**Among crystals that contain boron, a crystal with a given maximum zone-centre phonon frequency without LO shift**

Among 13 crystals that contain boron, the aim is to find one with a maximum zone-centre phonon frequency without LO shift of 527 cm⁻¹, within 20 cm⁻¹, by calculating the maximum zone-centre phonon frequency without LO shift with PET-OMAD-S in UPET 0.3.1 for one candidate after another. Values of the mean nearest-neighbour distance for all candidates are available from earlier calculations and appear below.

```
candidate,mean nearest-neighbour distance (Å)
VZn2BAs4 (I-4),2.21
KAu2BN2 (I4/mmm),1.96
B5P3N2 (R3m),1.73
NaBS2 (R3m),2.05
Ta3B2 (P4/mbm),2.23
InB3As2N2 (P3m1),1.78
In2BAsP2 (I-4m2),2.33
ScB3N4 (P-43m),1.69
GaAg2Si2B (P-6m2),2.41
In3B3As2P4 (Cm),2.12
InBN2 (Cm),1.73
B5SbP6 (Cm),1.98
Al2BAsN2 (I-4m2),1.90
```

For crystals that contain boron, earlier results indicate that the maximum zone-centre phonon frequency without LO shift is mostly lower where the mean nearest-neighbour distance is larger. The search uses this as a guide.

The first candidate is InB3As2N2, and its maximum zone-centre phonon frequency without LO shift comes out as 924 cm⁻¹. Since the result is too high, the next candidate has a larger mean nearest-neighbour distance. This is In3B3As2P4, at 2.12 Å, and it gives 708 cm⁻¹. Linear estimation from the last two results suggests a mean nearest-neighbour distance of about 2.40 Å. Nearest among those left is GaAg2Si2B, with 2.41 Å, which gives 518 cm⁻¹. Since this is within the tolerance of the target value, this crystal is the one that was looked for, found after three runs.